# Volume per atom of Ta2NbVC3 (R3m) as a function of pressure

This section determines the pressure at which the volume per atom of Ta2NbVC3 (R3m) reaches 11.554 Å³, within 0.030 Å³. The question is answered by calculations with MACE-MPA-0 in MACE 0.3.16. Only the settings 0, 5, 10 and 15 GPa are accessible to calculation.

The search begins at 0 GPa, where the result is 11.756 Å³. It is known that pressure lowers the volume per atom. As the value at this stage is too high, the search proceeds to 5 GPa, which gives 11.550 Å³. The target is thereby reached within the tolerance, and the search closes after two runs. Interpolation between the runs places the exact value of 11.554 Å³ at about 4.90 GPa.